## Finding the strain along [110] under uniaxial stress that gives Si7Sn (P-43m) a chosen volume per atom

We seek the strain along [110] under uniaxial stress at which Si7Sn (P-43m) has a volume per atom of 21.760 Å³, to within 0.008 Å³, and we use PBEsol in VASP 6.6.1 to find it. Our calculations admit no settings other than 0, +0.5, +1 and +1.5 %.

The search opens with a run at +0.5 %. It yields 21.653 Å³.
The value so far is too low. Since stretching a crystal usually gives it more volume, the next run moves to +1 %, which gives 21.709 Å³.
A straight line through the two latest runs meets the target near +1.46 %. The closest setting on offer is +1.5 %. It returns 21.763 Å³.
This lies within the tolerance, and the search ends after three runs.